To find a crystal among 12 crystals of three elements with a maximum zone-centre phonon frequency without LO shift of 783 cm⁻¹ (within 20 cm⁻¹), I calculated candidates one at a time using r2SCAN in the unnamed code.

Based on earlier calculations, the candidates have the following mean nearest-neighbour distance:

| candidate | mean nearest-neighbour distance (Å) |
|---|---|
| Al3AsP2 (P-4m2) | 2.3919 |
| LaCuO2 (P6_3/mmc) | 1.9578 |
| Ti2SeS (P-6m2) | 2.5120 |
| HfZnF6 (R-3) | 2.0047 |
| MgZn4Te5 (I-4m2) | 2.6670 |
| Al5InP6 (P3m1) | 2.3866 |
| Sr3Ta2O8 (R-3m) | 1.9873 |
| LaAlO3 (R-3c) | 2.0272 |
| NaBiO3 (R3c) | 2.1288 |
| AlIr2W (P4/mmm) | 2.6271 |
| TaAl2Ni (Heusler) | 2.6536 |
| YAl2N3 (P3m1) | 1.9453 |

To pick the next candidate, it helps that earlier results for crystals of three elements show the maximum zone-centre phonon frequency without LO shift mostly falling as the mean nearest-neighbour distance rises: a larger mean nearest-neighbour distance tends to mean a lower maximum zone-centre phonon frequency without LO shift.

1. First up is Al5InP6, which gives 479 cm⁻¹.
2. To bring the value up, LaCuO2 is next, as its mean nearest-neighbour distance is smaller (1.9578 Å). The result is 710 cm⁻¹.
3. Since the result is below the target, I picked YAl2N3, with a smaller mean nearest-neighbour distance of 1.9453 Å, and got 795 cm⁻¹.

With that, the search is over, since this crystal meets the target within tolerance.